Among 12 crystals of two elements, which one has an effective hole mass of 0.843 mₑ, within 0.050 mₑ? Calculations with PBE+D3(BJ) in Quantum ESPRESSO check one candidate at a time.

Earlier calculations provide the band gap. The table shows it for each candidate.

| candidate | band gap (eV) |
|---|---|
| SbI3 (R-3) | 2.0 |
| AlSb (zinc blende) | 1.2 |
| MgI2 (CdI2 type) | 3.5 |
| Rb3Sb (Fm-3m) | 0.6 |
| RbBr (rock salt) | 4.4 |
| Sb2S3 (P-3m1) | 0.4 |
| Li2As3 (C2/m) | 0.5 |
| SiS2 (Ibam) | 2.6 |
| AuCl (P4_2/ncm) | 1.9 |
| TeSe11 (C2) | 0.3 |
| RbI (rock salt) | 3.9 |
| BiBr3 (P-31m) | 2.6 |

Earlier results for crystals of two elements help here. In these, the effective hole mass is mostly larger when the band gap is larger.

The calculation for Sb2S3 comes first. It gives an effective hole mass of 0.611 mₑ. The value is too low. A larger band gap should help, so we try Rb3Sb (0.6 eV). It gives 0.844 mₑ. This crystal matches the target. The search ends.